This search goes through 14 crystals that contain carbon looking for a density of 1.83 g/cm³ within 0.40 g/cm³. The density of each candidate comes from a separate PET-OMat-S calculation in UPET. The table below lists the mean atomic mass of each candidate, which is already known.

| candidate | mean atomic mass (u) |
|---|---|
| Sc3CoC4 (Immm) | 30.2 |
| TaVC2 (R3m) | 64.0 |
| HgRu3C (Pm-3m) | 103.2 |
| Hf2InC (P6_3/mmc) | 121.0 |
| HfTiC2 (P6_3mc) | 62.6 |
| TiCrAlC (P-3m1) | 34.7 |
| Ta2VC2 (R-3m) | 87.4 |
| SiC (Pnnm) | 20.0 |
| Zn2Fe3Co3C2 (P4mm) | 49.9 |
| Hf3Ti3Al6C10 (P-3m1) | 43.7 |
| GePbC2 (P3m1) | 76.0 |
| Zr2HfCN2 (P3m1) | 66.8 |
| LiCNO (R3m) | 12.2 |
| Ta2Si6Ge7C (P3m1) | 65.7 |

For crystals that contain carbon, earlier calculations suggest that mean atomic mass and density tend to rise together. The choice of the next candidate follows this trend.

For TaVC2, the first candidate, we get 8.27 g/cm³. That is too high, so we move to a crystal with a lower mean atomic mass: LiCNO, at 12.2 u. It gives 1.82 g/cm³. Since the value is within the tolerance, this is the crystal the search was meant to find.